Which of 16 crystals that contain palladium has a maximum atomic spin moment of 1.80 μB, to within 0.10 μB? Calculations with PBE in FLEUR, one candidate at a time, answer this. We already have the densities of states near the Fermi level of all the candidates from earlier work:

| candidate | structure | DOS within 0.2 eV of the Fermi level (states/eV per atom) |
|---|---|---|
| CoPd2Pt | Cm | 1.12 |
| Co2Pd | P6_3/mmc | 1.22 |
| VPd2Pb | Heusler | 1.05 |
| NiPd | P4/nmm | 1.37 |
| Fe5Pd3Pt2 | R-3m | 1.20 |
| CoPd | P3m1 | 0.96 |
| CoNiPd | I4mm | 1.10 |
| Fe7Pd | Cmmm | 0.92 |
| MnCoNi3Pd3 | P-4m2 | 1.08 |
| Ni2PdPt | P4/mmm | 1.52 |
| Fe2Co7Pd | P3m1 | 1.04 |
| MnFe3Pd2Pt2 | P4mm | 0.68 |
| CoNi2Pd | C2/m | 1.25 |
| CoNi2Pd | P4/mmm | 1.17 |
| InCoAgPd | P3m1 | 0.86 |
| FePd3 | I4/mmm | 0.71 |

In earlier work on crystals that contain palladium, the maximum atomic spin moment has generally been smaller where the density of states near the Fermi level is higher, so we pick candidates with that in mind.

We start with MnFe3Pd2Pt2, which gives 3.74 μB. Too high, then, so we look for a higher density of states near the Fermi level and pick CoNi2Pd (P4/mmm) (1.17 states/eV per atom). The result is 1.87 μB. This is the crystal we were looking for, so the search ends here.